The aim is to find the biaxial strain in the (110) plane at which KLaZrSnO6 (I-4) has a minimum direct gap of 4.34 eV, within 0.02 eV. Method: r2SCAN+rVV10 in VASP 6.6.1. Structures had been relaxed with r2SCAN before these calculations. The search is limited to -2, -1, 0, +1 and +2 %, as runs at other settings are not possible.

The first run, at 0 %, gives 4.47 eV.

That is too high, and one run does not show which way to go. A second run at -2 % gives 4.67 eV.

By a straight line through the last two points, the target lies at about +1.3 %. +1 % is the nearest setting and gives 4.34 eV.

This meets the target of 4.34 eV within the tolerance, and the search ends after three runs.